Which of 8 crystals that contain lithium has an effective hole mass of 0.38 mₑ, within 0.01 mₑ? This is answered by calculating the effective hole mass of one candidate at a time, with PBEsol in the unnamed plane-wave code.

Earlier calculations give the band gap for every candidate, as shown in the following table.

```
candidate  structure  band gap (eV)
LiLuRhSb       F-43m           0.70
Li2TaNbO6         R3           3.54
Li9SbAs2        Immm           0.93
LiNbS3           R3c           0.59
Li9BiSb2        Immm           0.58
Li9Sb2As        Immm           0.76
LiYRhSb        F-43m           0.84
LiScRhSb       F-43m           0.95
```

Earlier results for crystals that contain lithium show that those with a larger band gap mostly have a larger effective hole mass. This guides the choice of candidates. For the first candidate, Li9Sb2As, the calculation gives 0.30 mₑ. Too low, so the next choice is LiYRhSb, whose band gap is larger (0.84 eV). The result is 0.31 mₑ. The last result is too low, so a crystal with a larger band gap is next: LiScRhSb, whose band gap is 0.95 eV. It gives 0.38 mₑ. This crystal fits the search, and no further candidates are needed.